This page tracks a search through 9 crystals that contain zirconium for a Young's modulus of 51.71 GPa within 10.00 GPa, with each candidate calculated separately in UPET at the PET-OMat-S level. We start from the mean nearest-neighbour distance of each candidate, which earlier calculations provide, as shown in the following table.

```
candidate,structure,mean nearest-neighbour distance (Å)
ZrHf3Pt4Ge4,P-43m,2.6709
Zr3Hf2MoN6,Cm,2.2403
ZrNbCu2,Amm2,2.6221
Zr2VCN2,Immm,2.2185
ZrHf2W3N6,P-6,2.0776
Zr3Al2W3C4,P-3m1,2.2998
ZrO2,I4_1/amd,2.0833
Zr2MnAl,Heusler,2.8520
Zr2NiRuSi2,R-3m,2.5183
```

The choice is guided by a pattern seen in earlier results for crystals that contain zirconium: a larger mean nearest-neighbour distance mostly comes with a lower Young's modulus. Starting with Zr2NiRuSi2, the Young's modulus is 115.29 GPa. Because the result is too high, we choose ZrNbCu2 next, whose mean nearest-neighbour distance of 2.6221 Å is larger. Its value is 46.24 GPa. That matches the target of 51.71 GPa closely enough, and this crystal is the one the search was after.